On the share of Ge replaced by Si required for a given band gap in In2Ge2O7 (Fd-3m)

The question addressed here is what share of Ge replaced by Si gives In2Ge2O7 (Fd-3m) a band gap of 1.16 eV, allowing a deviation of 0.03 eV. It is answered by calculations with PBE in the unnamed code. The available settings are limited to 0, 25, 50, 75 and 100 %.

Starting at 100 %, the calculation returns 1.81 eV.
The value from the first run, taken at an end of the range, was too high. Since the search cannot go further in that direction, it proceeds to 75 %, where the value is 1.59 eV.
According to a straight line through the last two values, the target should be met at roughly 26 %. The run at 25 %, the nearest setting available, gives 1.15 eV.
This result is close enough to the target, within the stated tolerance, and the search ends at this point.